### Matching a target density among crystals of space group P4/mmm

Calculations with PBE in VASP were made for one candidate after another, to find among 12 crystals of space group P4/mmm one with a density of 9.171 g/cm³ within 0.200 g/cm³. The mean atomic mass was already known for every candidate, as listed below.

| candidate | mean atomic mass (u) |
|---|---|
| PrMnSO2 | 51.98 |
| SrCaTa2O6 | 58.56 |
| ReMoO6 | 47.27 |
| LaBi2BrO4 | 87.60 |
| NiAuSi4 | 61.33 |
| Ba2NbInO6 | 57.84 |
| MnFeCo2Ni2Pt2 | 92.02 |
| MoTeO6 | 39.94 |
| LiInO | 45.92 |
| NiCu2Ag | 73.41 |
| MgIn | 69.56 |
| AgPd | 107.15 |

Among crystals of space group P4/mmm, a higher mean atomic mass had mostly gone with a higher density in earlier results, and the candidates were chosen accordingly.

The first candidate, MoTeO6, gave a density of 4.790 g/cm³. The value lay below the target. NiCu2Ag, with a higher mean atomic mass of 73.41 u, was calculated next and gave 9.292 g/cm³. This crystal met the tolerance, and the search stopped after two runs.